## Volume per atom of In2SiGeO7 (Cm) as a function of biaxial strain in the (010) plane

At which biaxial strain in the (010) plane does the volume per atom of In2SiGeO7 (Cm) reach 12.35 Å³, within 0.02 Å³? PBEsol calculations in the unnamed plane-wave code are used to find out. The accessible settings are limited to -2, -1, 0, +1 and +2 %.

A first calculation at +2 % returns 12.65 Å³.
Because stretching a crystal usually gives it more volume, a value that is too high points to +1 % as the next setting. That run gives 12.55 Å³.
By a linear estimate, the target lies at about -1.0 %. The next run uses -1 %, the nearest available, and gives 12.34 Å³.
With the result this close to 12.35 Å³, within the tolerance, no further runs are needed. The search took three runs.